To pin down the pressure at which Pd2Si (P6_3/mmc) had a lattice parameter a of 4.135 Å, within 0.001 Å, a series of AM05 runs was made in VASP. Only a fixed set of settings was available for the simulations: 0, 1.5, 3, 4.5 and 6 GPa.

The search began at 0 GPa, which gave 4.154 Å. The value so far was too high. Since pressure usually shortens the lattice parameters, the next run used 1.5 GPa, which gave 4.147 Å. Drawing a straight line through the two latest results suggested about 4.1 GPa. The nearest setting, 4.5 GPa, gave 4.134 Å. With that, the target of 4.135 Å was met, and the search stopped.

The table below lists every run described above, in the order in which it was made.

| pressure (GPa) | a (Å) |
|---|---|
| 0 | 4.154 |
| 1.5 | 4.147 |
| 4.5 | 4.134 |